**Search over share of Se replaced by Te for the mean nearest-neighbour distance of PdPt3Se8 (R-3)**

Calculations with PBEsol in VASP were used to find the share of Se replaced by Te at which the mean nearest-neighbour distance of PdPt3Se8 (R-3) came to 2.6284 Å, to within 0.0090 Å. Runs were available for 0, 37.5, 62.5, 87.5 and 100 %, and only for these.

The search began at 37.5 %, which gave 2.5809 Å. A second run was made at 62.5 %, because the value was too low and one run did not show the direction. This run gave 2.6242 Å. With this the target of 2.6284 Å was met within the tolerance, and the search stopped.